Finding a wanted maximum zone-centre phonon frequency without LO shift among crystals of space group R3m

Among 11 crystals of space group R3m, we look for a maximum zone-centre phonon frequency without LO shift of 249.27 cm⁻¹, with a tolerance of 10.00 cm⁻¹. The maximum zone-centre phonon frequency without LO shift is calculated with MACE-MPA-0 in MACE 0.3.16, one crystal after another.

The table below lists the volume per atom of each candidate, taken from earlier calculations.

| candidate | volume per atom (Å³) |
|---|---|
| Sc2GaIn2N5 | 11.76 |
| InCdSbS | 31.25 |
| Li3Ag2BrCl4 | 24.90 |
| CsLuBr2Cl2 | 34.17 |
| AlCuTe2 | 28.21 |
| Ga2AsP | 22.20 |
| Li4ZnAg2Si | 15.15 |
| SrCaPt3O8 | 14.12 |
| TiAlWC | 13.74 |
| Zn7Se3S4 | 21.69 |
| KLiNb2O6 | 13.42 |

For crystals of space group R3m, earlier results suggest that as the volume per atom rises, the maximum zone-centre phonon frequency without LO shift tends to fall. That helps in choosing which candidate to try.

Our first choice is CsLuBr2Cl2, with a result of 235.11 cm⁻¹. The result is below the target. Next is AlCuTe2, with a smaller volume per atom of 28.21 Å³, which gives 324.14 cm⁻¹. A linear estimate from the last two results places the target near a volume per atom of 33.22 Å³. The closest remaining candidate is InCdSbS, with 31.25 Å³. It gives 255.04 cm⁻¹. This crystal meets the target of 249.27 cm⁻¹, so the search stops after three runs.